# A target band gap among crystals that contain silicon

The goal is to find, among 9 crystals that contain silicon, a crystal with a band gap of 7.491 eV. A deviation of 0.200 eV is accepted. The band gap of each candidate is computed separately with B1WC in VASP. The geometries used here come from an earlier relaxation with r2SCAN. Each candidate's mean atomic mass is already known. The table below shows these values.

| candidate | structure | mean atomic mass (u) |
|---|---|---|
| ZnSiAs2 | I-42d | 60.8 |
| Si9Ge | I-4 | 32.5 |
| Si9C | I-4 | 26.5 |
| SiO2 | C222_1 | 20.0 |
| Zn2Si2SbAs3 | C2 | 66.7 |
| SiO2 | rutile | 20.0 |
| ZnSiSbAs | I2_12_12_1 | 72.5 |
| MgSiAs2 | I-42d | 50.6 |
| GaCuSiSe4 | I-4 | 68.2 |

The choice of candidates follows a trend seen in earlier results for crystals that contain silicon. In these, a higher mean atomic mass usually comes with a smaller band gap.

The first candidate is GaCuSiSe4. Its band gap comes out as 2.556 eV.

The target is higher than this result. A candidate with a lower mean atomic mass is therefore chosen. Si9C, at 26.5 u, gives 1.477 eV.

The result for Si9C runs against the rule. Clearly mean atomic mass is not the only factor. To bring the value up toward the target, we try a lower mean atomic mass. SiO2 (C222_1), at 20.0 u, gives 7.431 eV.

This is the crystal that was looked for. No further candidates need to be checked.